A crystal with the wanted lattice parameter a among crystals of space group Fm-3m that contain oxygen

Goal: among 12 crystals of space group Fm-3m that contain oxygen, find one with a lattice parameter a of 7.768 Å (tolerance 0.040 Å). Each candidate is calculated separately in the unnamed plane-wave code at the r2SCAN level. For each candidate the table gives the mean atomic mass, which is known beforehand.

```
candidate	mean atomic mass (u)
Ba2TiRuO6	52
Ca2MgTeO6	33
Ba2LaTaO6	69
KScTi2O6	28
Ba2TiMoO6	51
ScPb2SbO6	68
Ca2TiSnO6	34
K2TaSbO6	48
Sr6HfO8	55
KZr2BiO6	53
Ba2ZrTaO6	64
Ba2NbFeO6	52
```

Choice of candidate uses a trend from earlier results: among crystals of space group Fm-3m that contain oxygen, those with a higher mean atomic mass mostly have a larger lattice parameter a.

For Ba2LaTaO6, taken first, the lattice parameter a is 8.697 Å. To bring the value down, Ba2TiMoO6 is chosen (mean atomic mass 51 u, lower). Result: 8.033 Å. On a linear estimate, the required mean atomic mass is about 44 u. The nearest remaining crystal, K2TaSbO6 with 48 u, gives 7.947 Å. Since the value is too high, a crystal with a lower mean atomic mass is chosen next. This is Ca2TiSnO6, with 34 u, and it gives 7.871 Å. The result is above target. Next comes Ca2MgTeO6, whose mean atomic mass is lower at 33 u, and it gives 7.785 Å. Close enough to 7.768 Å, so this crystal is the answer. Stopped after five runs.